Among 12 crystals of space group P-6m2, we look for one whose net spin moment per atom is 0.43 μB, to within 0.06 μB. Each candidate is calculated separately with r2SCAN, using the unnamed code. Before these calculations, the structures were relaxed with a different method, PBEsol. Earlier calculations provide the density of states near the Fermi level of every candidate, which we collect here.

| candidate | DOS within 0.2 eV of the Fermi level (states/eV per atom) |
|---|---|
| In3Co4Au | 0.822 |
| Co2Pd2SiGe | 0.367 |
| Ti2Co2SiGe | 0.674 |
| Co2Ni2SiGe | 0.463 |
| Y2MnFeO6 | 0.077 |
| FeCo2 | 0.991 |
| Mn2CoIrGe2 | 0.513 |
| VIn2CS | 0.448 |
| Mn6GaSn | 0.825 |
| FeCo5 | 0.820 |
| GaRu6Sn | 0.914 |
| Y2AlCoO6 | 0.314 |

The choice is guided by what earlier results show for crystals of space group P-6m2. Within this group, a higher density of states near the Fermi level mostly comes with a larger net spin moment per atom.

We begin with Ti2Co2SiGe, which gives 0.86 μB.

Since the value is too high, the next candidate should have a lower density of states near the Fermi level. We take Co2Ni2SiGe, with 0.463 states/eV per atom, which gives 0.42 μB.

With this, the target of 0.43 μB is met, and the search among the crystals ends.